Calculations with PBEsol, run in VASP, are used here to find the pressure that brings the volume per atom of Ga2Cd3Pt3 (Pmm2) to 15.7 Å³ within 0.1 Å³. Not every setting is open to calculation. Runs can be carried out at 0, 4, 8 and 16 GPa only.

The first run, at 0 GPa, gives 16.8 Å³. It is well established that pressure lowers the volume per atom. Given that the current value is too high, 8 GPa is the natural next choice, and it yields 15.8 Å³. Close enough: the search is complete.